For In2B2AsN3 (Cm), we search for the pressure that yields a mean nearest-neighbour distance of 1.7497 Å within 0.0010 Å, running PBE calculations in Quantum ESPRESSO 7.5. Only the settings 0, 2.5, 5, 7.5 and 10 GPa enter the calculations, so the answer must come from among them.

We begin at 7.5 GPa and obtain 1.7385 Å. The current result is too low, and pressure usually brings the atoms closer together. The next run therefore uses 2.5 GPa and yields 1.7502 Å. The search ends at 2.5 GPa, where 1.7502 Å meets the target after two runs.